**Finding the strain along [100] under uniaxial stress that gives Co3NiSi8 (Cmmm) a chosen volume per atom**

Using PET-OMat-S in UPET, we look for the strain along [100] under uniaxial stress at which the volume per atom of Co3NiSi8 (Cmmm) equals 12.813 Å³ to within 0.007 Å³. We can run the calculation at -1, 0, +1 and +2 %, and at no other setting.

Our starting point is 0 %, which gives 12.850 Å³. The result so far is too high, and stretching a crystal usually gives it more volume. On that basis the search continues with -1 %, which returns 12.810 Å³. Since this is within the tolerance, we stop here.